For GeO2 (rutile), the thickness of a film with (100) faces is varied until the electron affinity reaches 6.509 eV within 0.020 eV. All runs use PBE in VASP. Runs are available only at the following settings: 4.5, 6.7, 9 and 11.2 Å.

At 4.5 Å, the first run yields 6.081 eV. With the first run at an end of the range and its value too low, only one direction is left to explore. The workflow continues with 9 Å: 6.394 eV. The last step was in the right direction but short of the target. The run at 11.2 Å yields 6.498 eV. That lies within the tolerance, which ends the search.